We look for the biaxial strain in the (0001) plane that gives ZnCdHgS3 (P3m1) a density of 5.86 g/cm³, within 0.01 g/cm³. Each run is a Stillinger-Weber calculation in LAMMPS 22 Jul 2025. Runs were possible at a fixed set of settings only. These were -3.6, -2.4, -1.2 and 0 %.

The first run is at 0 %. It gives 5.69 g/cm³. The search tries -1.2 % next and gets 5.77 g/cm³. The reason for this choice is simple. The value was too low, and stretching a crystal usually lowers its density. A linear estimate from the last two results points to about -2.6 %. We run the closest setting, -2.4 %, and get 5.86 g/cm³. That is within the tolerance, and the search ends.